The biaxial strain in its plane at which MoSe2 (single layer) reaches a given mean nearest-neighbour distance

To find the biaxial strain in its plane at which MoSe2 (single layer) has a mean nearest-neighbour distance of 2.5380 Å (within 0.0020 Å), calculations were run with PBE using CP2K 2026.2. The data set contains runs for -3, -1.5, 0, +1.5 and +3 %, and for no other settings.

The first run, at 0 %, gives 2.5569 Å.

We know that stretching a crystal usually moves its atoms apart. With the value so far too high, the next run is placed at -1.5 %. It gives 2.5469 Å.

A linear estimate from the last two runs gives about -2.8 %. The next run is therefore at -3 %, the nearest available setting, and the result is 2.5378 Å.

Since this falls within the tolerance, the search is complete.